## Adjustment of thickness of a film with (110) faces to reach a prescribed mean nearest-neighbour distance for CdTe (zinc blende)

The thickness of a film with (110) faces at which the mean nearest-neighbour distance of CdTe (zinc blende) reaches 2.806 Å within 0.002 Å is sought. It is determined by PET-MAD-S 1.6 calculations with UPET. Calculations can be carried out only at 4.6, 9.2, 13.8 and 18.4 Å.

Starting at 13.8 Å, the result is 2.799 Å. This is too low, and the direction is not yet known, so a second run is made at 9.2 Å. It gives 2.788 Å. The direction was wrong. A run on the other side, at 18.4 Å, gives 2.807 Å. This is within the tolerance, and the search ends.

The runs are summarised in the following table, in order of execution.

| thickness (Å) | mean nearest-neighbour distance (Å) |
|---|---|
| 13.8 | 2.799 |
| 9.2 | 2.788 |
| 18.4 | 2.807 |